### Crystals of space group F-43m that contain oxygen: identification of a crystal with a target effective electron mass

Target: an effective electron mass of 4.26 mₑ, within 0.02 mₑ. Candidates: 14 crystals of space group F-43m that contain oxygen. Method: PBEsol in Quantum ESPRESSO, one candidate per run.

Values of minimum direct gap for each candidate, from earlier calculations, are listed below.

<table>
<tr><th>candidate</th><th>minimum direct gap (eV)</th></tr>
<tr><td>SrHfTiPbO6</td><td>2.61</td></tr>
<tr><td>Mg4SiSnO8</td><td>3.18</td></tr>
<tr><td>SrZrHfPbO6</td><td>3.13</td></tr>
<tr><td>CaLiNbPbO6</td><td>2.10</td></tr>
<tr><td>KCaHfNbO6</td><td>2.50</td></tr>
<tr><td>ZnAl4CdO8</td><td>3.19</td></tr>
<tr><td>TiGeO4</td><td>4.52</td></tr>
<tr><td>Sc4ZnCdO8</td><td>3.03</td></tr>
<tr><td>MgGa4CdO8</td><td>2.31</td></tr>
<tr><td>KCaZrNbO6</td><td>2.37</td></tr>
<tr><td>KCaNbPbO6</td><td>1.80</td></tr>
<tr><td>SrTaSbO6</td><td>2.96</td></tr>
<tr><td>Li5AsO</td><td>0.47</td></tr>
<tr><td>CaLiHfNbO6</td><td>2.56</td></tr>
</table>

In earlier results for crystals of space group F-43m that contain oxygen, minimum direct gap and effective electron mass mostly increase together. Candidates are chosen accordingly.

1. SrTaSbO6 is calculated first and gives 0.37 mₑ.
2. Since the value is below the target, TiGeO4 is chosen next for its larger minimum direct gap of 4.52 eV. It yields 4.26 mₑ.

The crystal therefore matches the target, and no further candidates are needed.